## Finding the biaxial strain in the (0001) plane that gives Ti (hcp) the wanted volume per atom

Here we search for the biaxial strain in the (0001) plane that gives Ti (hcp) a volume per atom of 17.85 Å³, within 0.06 Å³. Each run is a calculation with MEAM in LAMMPS. Only the settings -1.5, 0, +1.5 and +3 % can be used for the runs, so we have to pick from this list.

We start at 0 % and get 17.35 Å³. Our result is too low, so we need to move the setting. We know that stretching a crystal usually gives it more volume. That points us to +3 %, which gives 17.96 Å³. The target is somewhere between the results at 0 % and +3 %. A run at +1.5 %, between them, gives 17.67 Å³. Between +1.5 % and +3 % there are no other settings to try, and the target of 17.85 Å³ falls between their results. Neither result is within the tolerance, though. The best we have is +3 %, at 17.96 Å³. A straight-line estimate puts the target at about +2.4 %.